Al2CuAg (P-6m2): adjusting biaxial strain in the (10-10) plane to reach a chosen mean nearest-neighbour distance

Goal: find the biaxial strain in the (10-10) plane at which the mean nearest-neighbour distance of Al2CuAg (P-6m2) reaches 2.635 Å, within 0.001 Å. We run SevenNet-0 calculations in SevenNet 0.13.0. The only settings we can calculate are 0, +1, +2 and +3 %.

We start at 0 % and get 2.629 Å. The value so far is too low. Since stretching a crystal usually moves its atoms apart, the next run moves to +2 %, which gives 2.640 Å.

We fit a straight line to the last two runs, which hits the target near +1.1 %. The run at +1 %, closest to that, gives 2.634 Å. This meets the target of 2.635 Å, so no further runs are needed.